## Search among crystals that contain oxygen for a given elastic constant C44

Target: an elastic constant C44 of 102.22 GPa, within 4.00 GPa, among 12 crystals that contain oxygen. Each candidate is calculated in turn with MACE-MPA-0 in MACE. The candidates and their volume per atom, taken from earlier calculations:

\begin{tabular}{lr}
\hline
candidate & volume per atom (Å³) \\
\hline
TiAl3O6 (R3) & 9.2 \\
CdCu2O3 (P3m1) & 13.2 \\
Sr2HfTaO6 (P4/mmm) & 13.8 \\
Cs6I4O (R-3c) & 51.5 \\
Zn5CdO6 (P3m1) & 13.1 \\
LaScTa2O8 (I-4) & 12.9 \\
ScCoO3 (R-3c) & 10.1 \\
Zr2HfNbO8 (R-3m) & 11.1 \\
LaTiSeO2 (P4/mmm) & 16.1 \\
Sr2TaAlO6 (P4/mmm) & 12.4 \\
MnZnO2 (P3m1) & 13.2 \\
TiBiO3 (cubic perovskite) & 12.5 \\
\hline
\end{tabular}

The choice was guided by earlier results for crystals that contain oxygen: where the volume per atom is larger, the elastic constant C44 is mostly lower.

The first candidate is LaScTa2O8, with an elastic constant C44 of 9.47 GPa. Since the last value falls short of the target, a candidate with a smaller volume per atom is chosen. TiAl3O6 (9.2 Å³) gives 99.53 GPa. With this, a crystal matching the target of 102.22 GPa is identified. The search ends here.